Calculations with LDA in SIESTA serve to find the biaxial strain in the (001) plane that brings the in-plane stress of WSiGe2O8 (Immm) to 6.5 GPa, to within 1.0 GPa. Calculations are available only at -2.4, -1.2, +1.2 and +2.4 %, so the answer must be chosen from these settings.

At -2.4 %, the starting point, the result is -16.7 GPa. The value so far is too low. Since more stretching needs more tensile stress, the next run uses +1.2 %, which gives 6.6 GPa. The target of 6.5 GPa is thereby reached within the tolerance, after two runs in total. Interpolating between the calculated settings, 6.5 GPa itself corresponds to roughly +1.18 %.